The aim is to find, among 13 single layers that contain tellurium, one with an ionisation energy of 5.506 eV, within 0.040 eV. Candidates are calculated one by one with LAK in VASP. Geometries were taken from a prior relaxation with PBEsol.

From earlier calculations, the band gap values are as follows.

```
candidate,band gap (eV)
GaTe,2.0
Al8Te2Se5S,2.3
W2MoTe6,1.3
MnBiSbTe4,0.8
GeTe,0.4
Bi4Sb2Te9,1.1
MoTe2,1.4
WTe2,1.4
Sb2Te3,0.9
CuTe2Br,1.2
CuTe2I,1.2
CuTe2Cl,1.1
GaIn5Te6,2.0
```

Earlier results for single layers that contain tellurium show that those with a larger band gap mostly have a higher ionisation energy. This guides the choice.

Run 1 is W2MoTe6. Its ionisation energy is 4.698 eV.

To bring the value up, GaTe is taken next, with a larger band gap of 2.0 eV. It gives 5.516 eV.

It matches the target of 5.506 eV. Search complete after two runs.